For MnZn (CsCl type), we look for the thickness of a film with (110) faces that brings the density of states near the Fermi level to 0.658 states/eV per atom, to within 0.030 states/eV per atom, using PBE calculations in GPAW. Runs can be done only at 4.2, 8.5, 12.7 and 17 Å, and at no other settings.

The search opens with a run at 4.2 Å. The result is 1.433 states/eV per atom. Run one used an extreme setting, and its value was too high. That leaves settings on one side only, and 12.7 Å comes next, giving 0.736 states/eV per atom. Right direction, but still short of the target. The next run is further along, at 17 Å, and gives 0.671 states/eV per atom. This result is within tolerance, and the search is done.